Among 12 crystals of space group P4/mmm, the task is to identify a crystal whose density equals 6.6 g/cm³ within 0.3 g/cm³. Each candidate in turn is calculated with LDA in VASP. The known values of the mean atomic mass for the candidates are collected in the following table.

| candidate | mean atomic mass (u) |
|---|---|
| Ba2NbRuO6 | 56.5 |
| Ba2TiPbO6 | 62.6 |
| Ba2TiNbO6 | 51.1 |
| Ta3Mo | 159.7 |
| Ru2SnPbO6 | 62.4 |
| ZrVB2 | 40.9 |
| CuScO2 | 35.1 |
| NiRu7 | 95.8 |
| ScHfN2 | 62.9 |
| Mn5Mo3 | 70.3 |
| Ta2MnFe | 118.2 |
| ZrVSi2 | 49.6 |

The choice was guided by a trend seen in earlier results for crystals of space group P4/mmm, namely that a higher mean atomic mass mostly comes with a higher density.

For ZrVSi2, the first candidate, the density is 5.0 g/cm³. As this is below the target, the next candidate is ScHfN2, whose mean atomic mass of 62.9 u is higher. Its calculation yields 9.5 g/cm³. A straight line through the last two results puts the target at a mean atomic mass of about 54.3 u. Of the remaining candidates, Ba2NbRuO6 comes nearest, with 56.5 u, and it gives 7.4 g/cm³. The value exceeds the target, and the search therefore moves to a lower mean atomic mass. For Ba2TiNbO6, with a mean atomic mass of 51.1 u, the result is 6.6 g/cm³. Since this lies within the tolerance, the crystal in question is the one sought, and the search stops after four runs.